The aim here is to find the share of Sn replaced by Pb at which SnF3 (Fm-3m) has a density of 3.79 g/cm³, within 0.06 g/cm³. The calculations use HSE06 in VASP 6.6.1. The available runs cover 0, 25, 75 and 100 %, and nothing in between or beyond.

At 100 %, the first result is 4.79 g/cm³.

An extreme setting was tried first. The value there is too high. Only one direction is left open. Setting 25 % is run next. It yields 3.76 g/cm³.

That is within the tolerance, so the search stops here.